The aim is to find which of 14 crystals that contain silver has a mean nearest-neighbour distance of 3.0120 Å, within 0.0400 Å. The mean nearest-neighbour distance is calculated for one candidate at a time with PBE+D4 in CP2K 2026.2.

Each candidate is listed below with its known mean atomic mass.

```
candidate      structure  mean atomic mass (u)
AlAgSe2            I-42d                 73.20
Al4Ag             I4/mmm                 43.16
Cs2RbAgF6          Fm-3m                 57.31
NaLiAg8Cl10          P-1                 62.37
AgBiTeO           P4/nmm                115.11
CuAgBr2            P-4m2                 82.81
ZnAg                R-3m                 86.62
Cs2KAgF6           Fm-3m                 52.68
Cd4Cu7Ag            Amm2                 83.53
LiAgH3               R3c                 23.57
AgPH2O2             C2/m                 28.81
AgSe         zinc blende                 93.42
AgI            rock salt                117.39
AlGaAg2O4             Pc                 47.06
```

The choice was guided by earlier results for crystals that contain silver, in which a higher mean atomic mass mostly comes with a larger mean nearest-neighbour distance.

For the first candidate, AlGaAg2O4, the result is 1.9287 Å.

The value is under the target. Next is AgI, whose mean atomic mass is higher, at 117.39 u. The result is 3.0288 Å.

The result matches the target of 3.0120 Å, so this is the crystal sought. The search took two runs.